Among 11 crystals of space group P-6m2 that contain carbon, one with a density of 12.96 g/cm³, within 0.30 g/cm³, is sought. Each candidate gets its own PBEsol calculation in GPAW 26.7.0. For guidance, the known mean atomic mass of all candidates:

```
candidate  mean atomic mass (u)
RuMoCN                     55.8
TaWMo2C4                   75.6
Na2AlBC2                   18.0
TaWC2                      97.2
Ti4InGeC2                  50.4
ZrMoC2                     52.8
HfTa8AlC6                 107.8
ScNbInC                    66.2
Ta6VSiC4                  101.1
ScVInC                     55.7
ScTaInC                    88.2
```

Earlier results for crystals of space group P-6m2 that contain carbon show that those with a higher mean atomic mass mostly have a higher density. This guides the choice.

The first candidate is Na2AlBC2. Its density comes out as 2.39 g/cm³.

Since the value is too low, TaWC2 is tried next for its higher mean atomic mass of 97.2 u. It gives 13.06 g/cm³.

Close enough to 12.96 g/cm³, so this crystal is the one looked for.